The aim is to find the biaxial strain in the (0001) plane at which the mean nearest-neighbour distance of SrGaGeH (P3m1) comes to 2.138 Å, within 0.001 Å, using PET-MAD-S 1.6 calculations in UPET 0.3.1. Calculations can be carried out only at the following settings: 0, +1, +2 and +3 %.

The first run, at +2 %, gives 2.131 Å.

Physically, stretching a crystal usually moves its atoms apart. The value so far being too low, the next run uses +3 % and produces 2.139 Å.

The search is complete, since this value is within the tolerance.